### Search over biaxial strain in the (001) plane for the wanted mean nearest-neighbour distance of La3NbO7 (Cmcm)

We want the biaxial strain in the (001) plane at which the mean nearest-neighbour distance of La3NbO7 (Cmcm) comes to 2.1477 Å, give or take 0.0020 Å, and we are finding it with PET-OMat-S in UPET. Runs are only possible at -3.6, -2.4, -1.2 and 0 %.

The first run, at 0 %, gives 2.1793 Å. So far the result is too high. Since stretching a crystal usually moves its atoms apart, we moved to -1.2 % next, and that gave 2.1685 Å. A straight line through the last two runs reaches the target at about -3.5 %. The nearest setting we can use is -3.6 %, which gives 2.1478 Å. With that inside the tolerance, we can stop. The search used three runs altogether.